We looked for a crystal among 15 crystals of space group Cmc2_1 that contain nitrogen whose band gap is 4.3 eV, with a tolerance of 0.2 eV. Each candidate was calculated in turn with PBE in VASP.

The table below lists the mean atomic mass of each candidate, which we already know.

```
candidate,mean atomic mass (u)
Ga3PN2,45
In3BN4,51
Ti2N2O,28
Al3PN2,23
Zr3N2O3,44
RuMoN2,56
AlB2N3,15
Ti2SN2,31
Al2GaN3,28
AlGa2N3,35
B3P2N,18
Si2N2O,20
LaTaN2F2,64
ScAl2N3,23
GaIn2N3,57
```

For crystals of space group Cmc2_1 that contain nitrogen, a higher mean atomic mass usually goes along with a smaller band gap, based on earlier results. This helped us choose the next candidate. For RuMoN2, our first candidate, we get a band gap of 0.0 eV. The value is below the target, so we picked AlB2N3, which has a lower mean atomic mass (15 u). Its result is 4.2 eV. So this is the crystal we were looking for.